The task is to find, among 13 point defects in crystals that contain aluminium, a crystal whose substitution energy is 0.531 eV. A deviation of 0.100 eV is allowed. The calculations use PBEsol in VASP, one crystal after another.

We already know the distance to the site's neighbours of every candidate from earlier calculations. The values are as follows.

| candidate | crystal structure | defect | mean distance to neighbours (Å) |
|---|---|---|---|
| Al4PN3 | Pm | Si-doped, cell of 32 atoms | 2.322 |
| Al | I4/mmm | Mg-doped, cell of 36 atoms | 2.876 |
| Al3Co | Cu3Au type | Si-doped, cell of 32 atoms | 2.633 |
| ScZnAlO4 | R3m | Si-doped, cell of 28 atoms | 1.762 |
| ScAl2InN4 | I-4 | Pb-doped, −1% biaxial strain in the (001) plane, cell of 32 atoms | 2.284 |
| Al3In | I4/mmm | Pb-doped, cell of 32 atoms | 3.115 |
| Sc6AlInC2 | P4/mmm | W-doped, cell of 30 atoms | 2.110 |
| LaAl2Ge2 | P-3m1 | Cd-doped, cell of 30 atoms | 2.675 |
| VAlFe2 | Heusler | Zn-doped, cell of 32 atoms | 2.493 |
| Al2Cu | P-3m1 | Fe-doped, cell of 27 atoms | 2.673 |
| Al2In3As5 | Cm | P-doped, cell of 30 atoms | 2.507 |
| Al2Ga4As3P3 | Pm | Se-doped, cell of 24 atoms | 2.543 |
| Al9CuAg2 | P4/mmm | Zn-doped, cell of 48 atoms | 2.823 |

To choose, we look at earlier results for point defects in crystals that contain aluminium. There, a lower substitution energy mostly goes with a larger distance to the site's neighbours. For Mg-doped Al, the first candidate, we get 0.103 eV. The result lies below the target. So we turn to Zn-doped Al9CuAg2, which has a smaller distance to the site's neighbours of 2.823 Å. Its value is -0.037 eV. The value for Zn-doped Al9CuAg2 went away from the target. The distance to the site's neighbours is clearly not the only factor. The search continues. We are too low. A crystal with a smaller distance to the site's neighbours should help. Cd-doped LaAl2Ge2 has 2.675 Å and gives 0.164 eV. The last two results define a straight line. On it, the target falls at a distance to the site's neighbours of about 2.405 Å. Si-doped Al4PN3 comes closest, with 2.322 Å, and gives 5.604 eV. Draw a straight line through the last two points. It meets the target near a distance to the site's neighbours of 2.651 Å. The closest remaining candidate is Si-doped Al3Co (2.633 Å). The result is 0.371 eV. Too low. We move to a smaller distance to the site's neighbours and choose Se-doped Al2Ga4As3P3 (2.543 Å). This gives 0.517 eV. This crystal is the one we were looking for.